Screening crystals of space group P3m1 for a target estimated Vickers hardness

Which of 12 crystals of space group P3m1 has an estimated Vickers hardness of 7 GPa, to within 1 GPa? Each candidate is calculated in turn with PET-OMat-S in UPET 0.3.1. The bulk modulus of each candidate, known from earlier calculations, is listed below.

\begin{tabular}{lr}
\hline
candidate & bulk modulus (GPa) \\
\hline
Si4GeSn2C5 & 137.66 \\
Al4GaB7N12 & 255.82 \\
Al2InAs3 & 59.42 \\
Ga3InN4 & 146.85 \\
Al2GaAs2N & 75.39 \\
Al3GaIn2Sb6 & 43.53 \\
Si3GeSn2 & 53.78 \\
Al6AsP5 & 78.79 \\
Si4GeC5 & 199.83 \\
GaB5As3P3 & 123.54 \\
SiGe2 & 66.74 \\
GaIn2Sb2P & 43.77 \\
\hline
\end{tabular}

Among crystals of space group P3m1, a higher bulk modulus has mostly gone with a higher estimated Vickers hardness in earlier results. The search uses this to pick the next candidate.

1. Starting with Ga3InN4, the result is 13 GPa.
2. This is too high, so a crystal with a lower bulk modulus is tried next: Al6AsP5, whose bulk modulus is 78.79 GPa. It gives 7 GPa.

The search is complete after two runs, as this is the crystal sought.